**Target volume per atom for LiNiO2 (P4/mmm): search over biaxial strain in the (110) plane**

The biaxial strain in the (110) plane is sought at which LiNiO2 (P4/mmm) has a volume per atom of 8.117 Å³, to within 0.010 Å³. The volume per atom is calculated with PBE using Quantum ESPRESSO. Calculations are available only at the following settings: -0.75, 0, +0.75 and +1.5 %.

A first calculation at 0 % gives 8.045 Å³.

It is known that stretching a crystal usually gives it more volume. As the value was too low, the search moved to +0.75 %, and the result was 8.116 Å³.

The deviation from the target is within the tolerance. The search therefore ends.